Using PBEsol in VASP, we calculate the density of La2Ni2I (P-6m2) at several settings of the biaxial strain in the (11-20) plane, looking for the one that gives 7.06 g/cm³ within 0.01 g/cm³. Runs are available at -2.25, -1.5, -0.75 and 0 % and at no other settings.

The first run, at 0 %, gives 6.98 g/cm³. A value that is too low can be corrected with some basic physics: stretching a crystal usually lowers its density. So we move to -1.5 %. This gives 7.06 g/cm³. We are now close enough to the target of 7.06 g/cm³, and the search is complete after two runs.